The question is at which biaxial strain in the (0001) plane the in-plane stress of MgZn5O6 (R3) reaches −4.50 GPa, within 0.40 GPa. Calculations with PBE in VASP answer it. Calculations are available only at -2, -1, +1 and +2 %.

The initial run at +2 % yields 3.89 GPa. It is known that more stretching needs more tensile stress. As the current value is too high, the next run uses +1 % and gives 2.02 GPa. A straight line through the last two runs reaches the target at about −2.5 %. The nearest available setting, −2 %, gives −4.29 GPa. This lies within the tolerance, and the search ends after three runs.